### Ba3MgNb2O9 (P-3m1): choice of pressure for a target lattice parameter c

Question: which pressure brings the lattice parameter c of Ba3MgNb2O9 (P-3m1) to 6.973 Å, within 0.006 Å? Method: r2SCAN in VASP 6.6.1. The choice of setting is limited to 0, 2.5, 5, 7.5 and 10 GPa.

At 0 GPa, the first result is 7.096 Å. The last result was too high. The choice of the next setting follows from the fact that pressure usually shortens the lattice parameters. That setting is 2.5 GPa. It yields 7.056 Å. A linear estimate from the last two runs puts the target near 7.7 GPa. The run is made at 7.5 GPa, the closest available setting. The result is 6.987 Å. The last step went the right way but not far enough. The next run is at 10 GPa, further on. It gives 6.956 Å. Between 7.5 GPa and 10 GPa there is no further setting. The target of 6.973 Å lies between their two results. Each misses it by more than the tolerance. The closer is 7.5 GPa, giving 6.987 Å. A linear estimate places the target near 8.6 GPa.